Calculations with PET-OMat-S in UPET are used to find the biaxial strain in the (111) plane at which the strain normal to the plane of BN (zinc blende) matches −0.156 %, with a tolerance of 0.040 %. Runs were possible at -2, -1, +1 and +2 % only, and the discussion below is confined to these settings.

As a starting point, the calculation at +2 % gives −0.320 %.

At +1 %, the calculation gives −0.155 %. This setting was selected because the preceding value was too low and because a crystal that is stretched in a plane usually gets thinner across it.

This lies within the tolerance, and the search therefore ends after two runs.